**Biaxial strain in the (001) plane needed for a chosen volume per atom in GeO2 (rutile)**

The aim here is to find the biaxial strain in the (001) plane at which GeO2 (rutile) has a volume per atom of 9.68 Å³, to within 0.03 Å³. The runs were done with PBEsol in VASP. Calculations are available only at the following settings: -1.2, 0, +1.2 and +2.4 %.

The search begins at -1.2 %, which gives 9.27 Å³. The value so far is too low. Since stretching a crystal usually gives it more volume, the next setting to try is +1.2 %, which gives 9.58 Å³.

A straight-line estimate through the last two runs lands at about +2.0 %. Since +2.4 % is the nearest available setting, that was run next, giving 9.75 Å³. Here the available settings are simply too coarse. The target of 9.68 Å³ falls between neighbouring settings +1.2 % and +2.4 %, and neither result is within the tolerance. Interpolating in a straight line gives about +1.9 %. The closest actual result is 9.75 Å³, for +2.4 %.